### Biaxial strain in the (010) plane as a control on the volume per atom of SrRuO3 (Imma)

We ask at which biaxial strain in the (010) plane the volume per atom of SrRuO3 (Imma) reaches 12.240 Å³, within 0.030 Å³, and answer with PET-OMat-S calculations in UPET 0.3.1. Here the calculation accepts only a few settings, namely -2, -1, 0, +1 and +2 %.

The first run, at 0 %, gives 12.433 Å³.

The last value is too high, and stretching a crystal usually gives it more volume. So we step to −2 %, where the calculation returns 12.118 Å³.

If we draw a straight line through the last two results, it hits the target near −1.2 %. At −1 %, the nearest setting, we obtain 12.256 Å³.

That value lies close enough to the target, 12.240 Å³, and we stop after three runs.